Among 11 crystals that contain copper, we look for one whose Fermi velocity is 12.8 ×10⁵ m/s, give or take 0.4 ×10⁵ m/s, using PBEsol+D3(BJ) in GPAW 26.7.0 to calculate one candidate after another. The structures themselves come from an earlier relaxation with PBE. The mean atomic masses of all candidates are known from the start:

| candidate | structure | mean atomic mass (u) |
|---|---|---|
| ZnCu | CsCl type | 64.46 |
| LiCu3 | I4/mmm | 49.39 |
| MgCuBiBr | P4/mmm | 94.18 |
| CuO | P4_2/mmc | 39.77 |
| Zn2CuAu | Heusler | 97.82 |
| CuAu | WC type | 130.26 |
| MgCuPBr | P4/mmm | 49.68 |
| CuS | P4_2/mmc | 47.80 |
| Cu2BiSb | P-6m2 | 114.46 |
| MgCuAsBr | P4/mmm | 60.67 |
| MgCuSbBr | P4/mmm | 72.38 |

Earlier results for crystals that contain copper show that those with a higher mean atomic mass mostly have a higher Fermi velocity. This guides the choice of the next candidate.

First up is Cu2BiSb, which gives 7.8 ×10⁵ m/s. The value falls short, which calls for a higher mean atomic mass. Next comes CuAu, with 130.26 u, and it yields 13.0 ×10⁵ m/s. This crystal meets the target, and the search stops here.